**Tuning the density of Zn3Cd3Se2S4 (P3m1) by share of Zn replaced by Mg**

For Zn3Cd3Se2S4 (P3m1), which share of Zn replaced by Mg gives a density of 4.77 g/cm³, within 0.07 g/cm³? Each run is a PBEsol calculation in VASP. The set of possible settings is fixed. It consists of 0, 33.3, 66.7 and 100 %.

A first calculation at 33.3 % yields 4.55 g/cm³. The result is below the target. To find the direction, a second run is made at 100 %. Result: 3.88 g/cm³.

The last two runs define a straight line. It hits the target near 11 %. The run at 0 %, the nearest setting, gives 4.91 g/cm³. Neighbouring settings 0 % and 33.3 % bracket the target 4.77 g/cm³. Both results miss the tolerance. So no available setting works. The nearest result belongs to 0 %: 4.91 g/cm³. Interpolating linearly gives about 13 %.

Below is every run from the text above, in the order of calculation.

```
share replaced (%)  density (g/cm³)
33.3                           4.55
100                            3.88
0                              4.91
```